The aim of this numerical experiment is to find, among 10 point defects in crystals that contain gold, one whose defect formation energy is 4.940 eV within 0.090 eV. The defect formation energy is calculated with PBE in GPAW, one candidate at a time. The starting point is the maximum shift of a host atom of the candidates, taken from earlier calculations and given in the following table.

```
candidate  crystal structure                                       defect  max. shift of a host atom (Å)
Au2S                   Pn-3m             S interstitial, cell of 25 atoms                           0.55
CsAuSe                  Cmcm                 Cs vacancy, cell of 23 atoms                           0.57
LaMgAlAu               F-43m          La-on-Al antisite, cell of 32 atoms                           0.18
KNa2AuO2                Pnnm                  K vacancy, cell of 23 atoms                           0.16
Cu3Au             Cu3Au type          Cu-on-Au antisite, cell of 32 atoms                           0.06
Ga2InAu2            P6_3/mmc          Au-on-In antisite, cell of 30 atoms                           0.05
Sc3Ga8Au3               Immm  Au vacancy (10-fold site), cell of 27 atoms                           0.45
NaAuF4                I4/mcm                 Au vacancy, cell of 23 atoms                           1.14
Au2Pb            cubic Laves                 Au vacancy, cell of 23 atoms                           0.07
CsAuBr3               I4/mmm   Au vacancy (2-fold site), cell of 29 atoms                           0.43
```

Among point defects in crystals that contain gold, a larger maximum shift of a host atom has in earlier results mostly gone together with a higher defect formation energy. The search uses this to decide which candidate to try. As the first candidate we take the K vacancy in KNa2AuO2. Its defect formation energy comes out at 2.500 eV. Since the result lies below the target, we turn to a crystal with a larger maximum shift of a host atom, namely the Cs vacancy in CsAuSe at 0.57 Å. It gives 2.525 eV. This is too low, so the next candidate should have a larger maximum shift of a host atom. We choose the Au vacancy in NaAuF4, whose maximum shift of a host atom is 1.14 Å, and obtain 4.994 eV. This lies within the tolerance around the target of 4.940 eV, so this crystal is the one sought, found after three runs.